Screening strontium-doped crystals that contain oxygen for a chosen gap between filled and empty levels

The question in this part is which of 9 strontium-doped crystals that contain oxygen has a gap between filled and empty levels of 2.29 eV, within 0.09 eV, where the gap between filled and empty levels is calculated for one candidate at a time with PBE in Quantum ESPRESSO.

For each of the candidates, the change in volume per atom had already been calculated previously, and the values are listed below.

```
candidate,crystal structure,defect,change in volume (%)
La2AlGaO6,R-3,"Sr-doped, cell of 30 atoms",0.09
BaZr2PbO6,Pmm2,"Sr-doped, cell of 40 atoms",-0.43
BaCaTi2O6,Pmm2,"Sr-doped, cell of 40 atoms",-0.96
CaSnO3,cubic perovskite,"Sr-doped, cell of 40 atoms",0.42
BaSnO3,cubic perovskite,"Sr-doped, cell of 40 atoms",-0.65
LuTaO4,C2/c,"Sr-doped, cell of 24 atoms",4.60
BaO2,I4/mmm,"Sr-doped, cell of 24 atoms",-1.88
LaNbO4,I4_1/a,"Sr-doped, cell of 24 atoms",0.91
K2CaC2O6,R-3m,"Sr-doped, cell of 44 atoms",1.88
```

Previous results for strontium-doped crystals that contain oxygen reveal a tendency for a larger change in volume per atom to accompany a smaller gap between filled and empty levels, and the candidates were chosen with this in mind. I started with Sr-doped BaCaTi2O6, and its gap between filled and empty levels comes out as 2.05 eV. Since the result is too low, I chose a crystal with a smaller change in volume per atom next, namely Sr-doped BaO2 (-1.88 %), and it gives 2.32 eV. Since this result lies within the tolerance, this crystal is the one being looked for, and the search was complete after two runs.